# Which thickness of a film with (001) faces gives LaBi (rock salt) the work function we want

The question is at which thickness of a film with (001) faces the work function of LaBi (rock salt) reaches 3.891 eV, within 0.010 eV. I answer it with PBE+D4 calculations in CP2K 2026.2. Before these calculations, PBE serves to relax the crystal structures. I can run the calculations at 6.7, 10, 13.3 and 16.6 Å and at no other settings.

The first result, at 10 Å, is 3.685 eV. The value is too low. With only one run I cannot tell the direction, so I try 6.7 Å next and get 3.672 eV. That moves away from the target, so I turn around and run 16.6 Å. It gives 3.886 eV. This lies within the tolerance, so I stop the search.

You can find every run from above in this table, kept in the order in which I made them.

| thickness (Å) | work function (eV) |
|---|---|
| 10 | 3.685 |
| 6.7 | 3.672 |
| 16.6 | 3.886 |